**On the dependence of the static permittivity of SrClF (P4/nmm) on biaxial strain in the (001) plane**

This section determines the biaxial strain in the (001) plane at which SrClF (P4/nmm) attains a static permittivity of 8.66, within 0.08, using PBEsol calculations carried out in Quantum ESPRESSO 7.5. Calculations are available at -2.4, -1.2, 0, +1.2 and +2.4 % and at no other settings.

The search opens with a run at 0 %, which gives 8.80.

This is too high. Since a single run does not show in which direction to move, a second run is made at +1.2 %. It gives 9.27.

Because that step led away from the target, the next run goes to the other side, at -1.2 %. It gives 8.42.

Between -1.2 % and 0 %, two adjacent settings, the target of 8.66 is passed, but both results miss it by more than the tolerance. Of these, 0 % comes nearest, at 8.80. Linear interpolation places the target at about -0.4 %.